# Biaxial strain in the (001) plane as a means to set the density of Mg3BN3 (P4/mmm)

The question is at which biaxial strain in the (001) plane the density of Mg3BN3 (P4/mmm) reaches 2.89 g/cm³, within 0.01 g/cm³. Calculations with PBEsol in Quantum ESPRESSO answer it. The available runs are limited to -3, -2, -1 and 0 %.

At 0 %, the first run gives 2.79 g/cm³.

So far the value is too low. It is known that stretching a crystal usually lowers its density. The search therefore moves to −1 %, which gives 2.84 g/cm³.

A straight line through the last two runs reaches the target at about −2.0 %. The nearest setting available is −2 %. It gives 2.89 g/cm³.

This meets the target of 2.89 g/cm³ within the tolerance. The search is complete.